For FeNi3 (Cu3Au type), runs with PBEsol in VASP search for the share of Ni replaced by Pt that brings the mean nearest-neighbour distance to 2.4702 Å, within 0.0100 Å. Runs are possible only at 0, 33.3, 66.7, 83.3 and 100 %.

First run: 66.7 %, giving 2.6311 Å. With the value above target and no direction yet known, a run at 83.3 % follows and yields 2.6856 Å. Following a straight line through the last two runs leads to about 18 %. At 33.3 %, nearest to that, the result is 2.5634 Å. Since the last step fell short, the next run goes further, to 0 %, and gives 2.4655 Å. This falls within the tolerance, so the search for 2.4702 Å ends with four runs. Between the runs, an interpolation places exactly 2.4702 Å at about 1.6 %.